Using UPET at the PET-OMat-S level, we searched for the pressure giving Al2GaSb2As (Imm2) a maximum zone-centre phonon frequency without LO shift of 371 cm⁻¹, within 2 cm⁻¹. We can carry out calculations at 0, 1.5, 3, 4.5 and 6 GPa, and at no other settings.

A first calculation at 0 GPa yields 335 cm⁻¹. The opening run used the end setting and fell short. Only one side of the range is left to try, so the next run uses 1.5 GPa, giving 348 cm⁻¹. The last two points, joined by a straight line, meet the target at about 4.2 GPa. We used 4.5 GPa, the nearest setting, which gives 372 cm⁻¹. That is within the tolerance of the target, so the search stops here.